A search for a target mean nearest-neighbour distance of ZrCo6Ge6 (P6/mmm) by adjusting the shear strain between [0001] and [1-100]

The question here is which shear strain between [0001] and [1-100] brings the mean nearest-neighbour distance of ZrCo6Ge6 (P6/mmm) to 2.3766 Å within 0.0020 Å. It is answered with PET-OMAD-S calculations in UPET. The choice is limited to 0, +2.25, +4.5 and +6.75 %, because runs were possible only at these settings.

Starting at 0 % gives a value of 2.4256 Å. With the first run at the limit of the range and its value too high, only the settings on the far side were left to try. +4.5 % came next and gave 2.3919 Å.

A straight line through the last two runs reaches the target at about +6.5 %. The nearest available setting is +6.75 %, which gives 2.3757 Å. This is within the tolerance, so the search ended after three runs.